Goal: a minimum direct gap of 0.855 eV, within 0.100 eV, among 15 crystals of space group R3m. Candidates are calculated singly with PBE0 in VASP. Before these calculations, all structures were relaxed with a different method, r2SCAN.

The following table gives the known mean atomic mass for every candidate.

```
candidate	mean atomic mass (u)
Si7Ge	33.65
NaPCO	20.49
AlGaIn3Sb5	105.00
Mg2TeSe	63.80
Be4CdS5	30.88
Zn2TeSe	84.33
CuSiBiS	83.17
AlBAsN	31.68
ZrSiC2	35.83
Al2In3As3P2	68.51
AlGaIn3N5	51.12
AlGaIn3As5	81.58
AlGaIn3P5	59.60
NaCNO	16.25
SiC	20.05
```

Earlier results for crystals of space group R3m show that those with a higher mean atomic mass mostly have a smaller minimum direct gap. This guides the choice of the next candidate. Starting with AlGaIn3As5, the minimum direct gap comes out as 1.220 eV. This is too high, so the next candidate has a higher mean atomic mass: CuSiBiS, at 83.17 u. It gives 1.814 eV. The step to CuSiBiS went the wrong way, contrary to the rule of thumb. The mean atomic mass is only part of the picture. Since the value is above the target, a crystal with a higher mean atomic mass is chosen next. This is AlGaIn3Sb5, at 105.00 u, and it gives 0.837 eV. This is the crystal sought. It was found after three runs.